CrWB2 (Amm2): determination of the biaxial strain in the (100) plane that yields a target density

For CrWB2 (Amm2), the biaxial strain in the (100) plane is varied until the density comes within 0.030 g/cm³ of 11.676 g/cm³, with each setting calculated in SIESTA 5.4.2 at the PBEsol level. Only the settings -1.2, 0, +1.2 and +2.4 % are available for runs.

The first run is made at 0 % and gives 11.486 g/cm³. The next setting is -1.2 %, since the value so far is too low and stretching a crystal usually lowers its density. The run with -1.2 % returns 11.668 g/cm³. The target is thereby met within the tolerance, so no further runs are made.